There are 9 gallium-doped crystals to choose from. We look for one with a maximum gap near the Fermi level of 2.028 eV, within 0.060 eV. The maximum gap near the Fermi level is calculated with r2SCAN+rVV10 in the unnamed plane-wave code, one candidate at a time. The table below lists the distance to the site's neighbours of each candidate from earlier calculations.

| candidate | crystal structure | defect | mean distance to neighbours (Å) |
|---|---|---|---|
| In2O3 | R-3c | Ga-doped, cell of 30 atoms | 2.04 |
| TiNiO3 | R-3 | Ga-doped, cell of 40 atoms | 2.00 |
| Ti3Pb2O8 | C2/m | Ga-doped, cell of 26 atoms | 1.84 |
| WMoSe4 | P-6m2 | Ga-doped, cell of 24 atoms | 2.57 |
| InSe | R3m | Ga-doped, cell of 28 atoms | 2.62 |
| BiFeO3 | R3c | Ga-doped, cell of 40 atoms | 2.00 |
| Al3InAs3P | Pm | Ga-doped, cell of 32 atoms | 2.44 |
| Pt2Bi2O7 | Fd-3m | Ga-doped, cell of 44 atoms | 2.01 |
| Pb3TeSeS | P3m1 | Ga-doped, cell of 24 atoms | 2.87 |

For gallium-doped crystals, earlier results link two properties. A larger distance to the site's neighbours mostly comes with a smaller maximum gap near the Fermi level. We pick candidates with this in mind.

1. The first candidate is Ga-doped Pb3TeSeS. Its maximum gap near the Fermi level comes out as 0.264 eV.
2. We are below the target. Next is Ga-doped TiNiO3, with a smaller distance to the site's neighbours of 2.00 Å. Its result is 1.992 eV.

The value agrees with 2.028 eV within the tolerance. So this crystal is the one we wanted.